The task is to find the biaxial strain in the (0001) plane that brings the mean nearest-neighbour distance of LiRhO2 (R-3m) to 2.0757 Å. A deviation of up to 0.0009 Å is accepted. We use PBEsol in Quantum ESPRESSO. The available settings are -3, -2, -1 and 0 %. No others can be used.

A first run at 0 % gives 2.0818 Å. A value that is too high calls for a change of setting. Since stretching a crystal usually moves its atoms apart, the change went toward −2 %. This gave 2.0689 Å. The last two runs define a straight line. It meets the target near −0.9 %. The nearest setting we can use is −1 %, which gives 2.0751 Å. The value falls within the tolerance. The search took three runs in all.

The runs are collected below in the order in which they were done.

```
strain (%)  mean nearest-neighbour distance (Å)
0                                        2.0818
−2                                       2.0689
−1                                       2.0751
```